# Selecting from crystals of three elements by band gap

Which of 11 crystals of three elements has a band gap of 2.148 eV, within 0.100 eV? We calculate the band gap with HSE06@PBE in GPAW, one candidate at a time. The geometries rest on PBEsol, with which we relax each crystal before the calculations reported here. We know the mean atomic mass of all candidates in advance, as the table below shows.

```
candidate        mean atomic mass (u)
Al2AsP (Cc)                      40.0
Na3AsS4 (I-43m)                  34.0
In2HgSe4 (I-4)                  106.6
CsKCl2 (R-3m)                    60.7
Sr3BiN (Pm-3m)                   97.2
Be3CdO4 (Pm)                     25.4
WSb2O6 (Aea2)                    58.2
BiSbTe3 (Pnma)                  142.7
SrSnS3 (Pnma)                    60.5
B8P3N5 (Cm)                      15.6
AlBiO3 (R-3c)                    56.8
```

The choice of the next candidate follows a trend seen in earlier results for crystals of three elements: a higher mean atomic mass mostly comes with a smaller band gap.

1. The search starts with Na3AsS4. Its band gap is 2.522 eV.
2. The value lies above the target. We therefore choose Al2AsP, with a higher mean atomic mass of 40.0 u, and obtain 2.132 eV.

Here the result agrees with the target of 2.148 eV, which identifies this crystal as the one sought.